**The biaxial strain in the (001) plane at which GaP (zinc blende) reaches a given in-plane stress**

At which biaxial strain in the (001) plane does the in-plane stress of GaP (zinc blende) reach -1.420 GPa, within 0.200 GPa? Calculations with rSCAN in GPAW 26.7.0 answer this. We are restricted to the settings -1, -0.5, +0.5 and +1 %, since these are the only ones for which calculations can be run.

At +0.5 %, the starting point, the result is 0.745 GPa. It helps here to recall that more stretching needs more tensile stress. The value obtained so far is too high, so the next run uses -1 %, on the side this indicates, and yields -1.556 GPa. This is close enough to the target, and no further run is needed. Between the runs, interpolation puts the point where the value is exactly -1.420 GPa at about -0.911 %.